The biaxial strain in the (10-10) plane is sought at which the volume per atom of Y5Pb3 (P6_3/mcm) reaches 30.758 Å³, within 0.070 Å³. This is answered by calculations with r2SCAN in VASP. The runs are limited to 0, +1, +2 and +3 %.

At 0 %, a first value of 29.405 Å³ is obtained. The present value is too low. The side to search is set by a known relation: stretching a crystal usually gives it more volume. Accordingly +2 % is used. It yields 30.287 Å³. From a linear estimate, the target is expected near +3.1 %. So +3 % is used, as the closest setting. The result is 30.741 Å³. The target of 30.758 Å³ is therefore reached within the tolerance. The search stops here.